Finding a crystal with a wanted band gap among crystals that contain sulfur

The question here is which of 10 crystals that contain sulfur has a band gap of 3.949 eV, within 0.100 eV. We calculate the band gap one candidate at a time, with r2SCAN-L in VASP 6.6.1.

The table below lists the formation energy of each candidate, taken from earlier calculations.

| candidate | structure | formation energy (eV/atom) |
|---|---|---|
| Zn3TeS2 | P3m1 | -0.74 |
| AlCd2AgS4 | I-42m | -0.85 |
| AlWS4 | Cmmm | -0.69 |
| Cu3AsSe2S2 | Cmm2 | -0.20 |
| Al4TeS3 | Pm-3m | -0.38 |
| Cd3TeS2 | P3m1 | -0.66 |
| Hg3TeS2 | P3m1 | -0.11 |
| MgS | wurtzite | -1.61 |
| Mg2AlCuS4 | I-42m | -1.26 |
| ZnBeS2 | I-42d | -1.06 |

For crystals that contain sulfur, earlier calculations suggest that as formation energy rises, band gap tends to fall. The choice of the next candidate follows this trend. For Cu3AsSe2S2, the first candidate, we get 0.000 eV. We need to go up, so we try Mg2AlCuS4, whose formation energy of -1.26 eV/atom is lower. The calculation gives 2.452 eV. Too low, so we pick a candidate with a lower formation energy. MgS has -1.61 eV/atom and gives 3.974 eV. This is the crystal we were looking for, and the search ends here.